**Shear modulus across crystals of four elements: search for a target value**

I wanted to find which of 11 crystals of four elements has a shear modulus of 113.8 GPa, within 4.0 GPa, calculating the shear modulus for one candidate at a time with PBEsol in SIESTA. I start from the mean nearest-neighbour distance of the candidates, which earlier calculations have already determined. The values are listed below.

```json
[
  {"candidate": "CaHfSO2", "structure": "P4/mmm", "mean nearest-neighbour distance (Å)": 2.30},
  {"candidate": "HfTiSn2S8", "structure": "C2/m", "mean nearest-neighbour distance (Å)": 2.49},
  {"candidate": "Mg2GaCuSe4", "structure": "I-42m", "mean nearest-neighbour distance (Å)": 2.48},
  {"candidate": "MgSnPbTe3", "structure": "P3m1", "mean nearest-neighbour distance (Å)": 3.09},
  {"candidate": "AlGaAg2Te4", "structure": "I-4", "mean nearest-neighbour distance (Å)": 2.67},
  {"candidate": "ZnCdHg2S4", "structure": "P-42m", "mean nearest-neighbour distance (Å)": 2.42},
  {"candidate": "Ba2TaAlO6", "structure": "Fm-3m", "mean nearest-neighbour distance (Å)": 2.14},
  {"candidate": "Ba2ZrTaO6", "structure": "P4/mmm", "mean nearest-neighbour distance (Å)": 2.22},
  {"candidate": "NaLi4Ag3S4", "structure": "P-43m", "mean nearest-neighbour distance (Å)": 2.57},
  {"candidate": "Ba3ZrHf2O9", "structure": "P4/mmm", "mean nearest-neighbour distance (Å)": 2.25},
  {"candidate": "Cs2Pb2I3Br3", "structure": "Cmmm", "mean nearest-neighbour distance (Å)": 3.17}
]
```

Earlier results for crystals of four elements link the two properties: a larger mean nearest-neighbour distance mostly means a lower shear modulus. I pick the candidate accordingly. I began with CaHfSO2, whose shear modulus I calculated as 72.8 GPa. The result is below the target. Next came Ba2TaAlO6, with a smaller mean nearest-neighbour distance of 2.14 Å, which gave 111.8 GPa. That matches the target of 113.8 GPa within the tolerance, so this is the crystal I was after.